Finding the biaxial strain in the (110) plane that gives Ba2ZrSnO6 (P4/mmm) a desired density

We want to find the biaxial strain in the (110) plane at which Ba2ZrSnO6 (P4/mmm) has a density of 6.775 g/cm³, to within 0.020 g/cm³, using PBEsol calculations in SIESTA 5.4.2. Calculations are available only at the following settings: -2.4, -1.2, 0, +1.2 and +2.4 %.

At 0 %, the first run gives 6.673 g/cm³. With the result too low, we can rely on a simple physical fact: stretching a crystal usually lowers its density. The setting that this suggests next is -2.4 %, and it gives 6.906 g/cm³. Following a straight line through the previous two results leads to about -1.1 %, so the next run is at -1.2 %. It gives 6.789 g/cm³. With that, the target is met within the tolerance, and the search ends.

The following table gathers the runs described in this section, arranged in the order in which they were performed.

| strain (%) | density (g/cm³) |
|---|---|
| 0 | 6.673 |
| -2.4 | 6.906 |
| -1.2 | 6.789 |